### Matching a wanted density among crystals of three elements

Among 10 crystals of three elements, I looked for a density of 6.363 g/cm³ to within 0.400 g/cm³, calculating one candidate at a time with HSE06 in the unnamed plane-wave code. Each candidate's mean atomic mass was available before the search:

```json
[
  {"candidate": "Ru2WMo", "structure": "P4/mmm", "mean atomic mass (u)": 120.48},
  {"candidate": "In2GeTe", "structure": "I-42d", "mean atomic mass (u)": 107.47},
  {"candidate": "Hf4CN2", "structure": "I4/mmm", "mean atomic mass (u)": 107.71},
  {"candidate": "LiIr2Si", "structure": "Heusler", "mean atomic mass (u)": 104.87},
  {"candidate": "Zr3Ta5N8", "structure": "Amm2", "mean atomic mass (u)": 80.65},
  {"candidate": "Y7ScO12", "structure": "Pm", "mean atomic mass (u)": 42.96},
  {"candidate": "Ca3GaO", "structure": "Pm-3m", "mean atomic mass (u)": 41.19},
  {"candidate": "Al5InAs6", "structure": "C222", "mean atomic mass (u)": 58.27},
  {"candidate": "IrWO4", "structure": "Cmmm", "mean atomic mass (u)": 73.34},
  {"candidate": "HgPbS2", "structure": "P-4m2", "mean atomic mass (u)": 117.98}
]
```

Among crystals of three elements, earlier results suggest that a higher mean atomic mass mostly goes with a higher density. That gave me a way to choose.

I began with In2GeTe and got 5.440 g/cm³.

Falling short of the target, I turned to a crystal with a higher mean atomic mass, HgPbS2 at 117.98 u. It gives 6.396 g/cm³.

That value is what I was looking for, so the search ends with this crystal.